The task is to find, among 13 crystals that contain tin, a crystal whose bulk modulus is 135 GPa within 4 GPa. Each candidate is computed in turn with PET-OMAD-S in UPET. Earlier calculations give the following values of mean nearest-neighbour distance for the candidates.

```
candidate,mean nearest-neighbour distance (Å)
Sn3Te2S (P-3m1),3.01
Si2Ge3Sn (Cm),2.43
TiPtSn (half-Heusler),2.66
SiGe6Sn5 (P31m),2.54
Mg4HfSi2SnN8 (P1),1.91
Si4GeSnC6 (Cm),1.91
NiCuSn (I4/mmm),2.53
Cd2SnSe3 (I4/mmm),2.81
BeAg2SnSe4 (I-42m),2.38
Na2CdSnTe4 (I-42m),2.96
Sn2Pb6TeSe7 (Pm),3.01
PdPtSnBi (P3m1),2.74
Si3GeSnC3 (R3m),1.98
```

For crystals that contain tin, a larger mean nearest-neighbour distance mostly goes with a lower bulk modulus, as earlier results show. We use this to choose.

For Si2Ge3Sn, the first candidate, the result is 65 GPa. To bring the value up, the next candidate has a smaller mean nearest-neighbour distance: Si4GeSnC6 (1.91 Å). It returns 190 GPa. Too high, then. Next is BeAg2SnSe4, whose mean nearest-neighbour distance of 2.38 Å is larger, and it yields 57 GPa. A straight line through the last two results puts the target at a mean nearest-neighbour distance of about 2.10 Å. Of the remaining candidates, Si3GeSnC3 (1.98 Å) comes nearest and gives 138 GPa. Here we have found the crystal in question, and no further run is needed.